To find out at which biaxial strain in the (10-10) plane the volume per atom of YScGa2O6 (P-3m1) equals 11.95 Å³ within 0.03 Å³, a series of PBEsol runs was made in VASP 6.6.1. We only have calculations at -3, -1.5, 0, +1.5 and +3 %, so those are the settings to choose from.

The search begins at +1.5 %, with a result of 11.80 Å³.

So far the result is too low. We know that stretching a crystal usually gives it more volume, so the search moves to +3 %. That run gives 11.97 Å³.

It is within the tolerance, so the search is done after two runs.

An interpolation between the runs puts the exact value of 11.95 Å³ at about +2.82 %.